### Control of the density of Si3SnO8 (P2/m) through the biaxial strain in the (001) plane

Calculations with VASP 6.6.1 at the PBEsol level were used to find the biaxial strain in the (001) plane for which the density of Si3SnO8 (P2/m) lies within 0.008 g/cm³ of 5.075 g/cm³. I could run the calculations only at the following settings: -1.6, -0.8, 0, +0.8 and +1.6 %.

The first run, at 0 %, gave 5.160 g/cm³. It is known that stretching a crystal usually lowers its density. Because the current value was too high, this pointed to +1.6 % as the next setting, and the run there gave 5.078 g/cm³. With this value inside the tolerance, I ended the search, having made two runs.